Matching a wanted density within crystals that contain sulfur

We search 13 crystals that contain sulfur for a density of 3.692 g/cm³, within 0.200 g/cm³. Each candidate is calculated in turn with SevenNet-l3i5 in SevenNet. We already know the mean atomic mass of every candidate. The values are listed here.

| candidate | mean atomic mass (u) |
|---|---|
| Pb4Se3S (P4/mmm) | 137 |
| Zr2HfTiS4O4 (C2) | 50 |
| Sn2TeS (P4/mmm) | 99 |
| Zn4TeSeS2 (Cm) | 67 |
| Nb2S5 (I4/mmm) | 49 |
| ZrTiS4 (P-4m2) | 45 |
| Cd2Sn2TeS3 (Pmmm) | 86 |
| Ag4SeSO8 (F222) | 48 |
| Cd7SeS6 (R3m) | 76 |
| Na4CaCS (P-6m2) | 25 |
| Nb6PbS16 (Amm2) | 56 |
| Hf2TeSO10 (Pmc2_1) | 48 |
| Pb6Te3Se2S (C2) | 151 |

Earlier work on crystals that contain sulfur shows a trend. A higher mean atomic mass mostly comes with a higher density. The next candidate is chosen with this in mind.

Hf2TeSO10 is calculated first. It gives 4.528 g/cm³.

This is too high. So a crystal with a lower mean atomic mass is next: Na4CaCS, with a mean atomic mass of 25 u. It gives 1.935 g/cm³.

By a straight line through the last two results, the target needs a mean atomic mass of about 41 u. We pick ZrTiS4, whose mean atomic mass of 45 u is closest. It gives 3.649 g/cm³.

This is the crystal that was sought.